Among 10 crystals that contain phosphorus, one with a volume per atom of 27.2 Å³ ± 0.6 Å³ is sought. Each candidate is calculated in turn, using HSE06 in the unnamed code. The mean atomic mass of each candidate is already known:

\begin{tabular}{lrr}
\hline
candidate & structure & mean atomic mass (u) \\
\hline
Ga4InP5 & R3m & 54.86 \\
HfCu2P2 & P-3m1 & 73.51 \\
In6Bi2Sb3P & Cm & 125.26 \\
ZnSnSbP & Cc & 84.21 \\
Al2AsP & P-6m2 & 39.96 \\
Al6SbAsP4 & C222 & 40.21 \\
AlP & P6\_3/mmc & 28.98 \\
In4AsP3 & R3m & 78.39 \\
ZnSiP2 & I-42d & 38.85 \\
Ba3ZnP2O & P4/mmm & 79.33 \\
\hline
\end{tabular}

For crystals that contain phosphorus, earlier results indicate that mean atomic masses and volumes per atom mostly rise together. Candidates are chosen accordingly. First candidate: HfCu2P2. Its volume per atom is 15.4 Å³. Below target. ZnSnSbP, whose mean atomic mass is higher at 84.21 u, gives 26.9 Å³. With a target of 27.2 Å³, this crystal meets the criterion, and no further crystals are needed.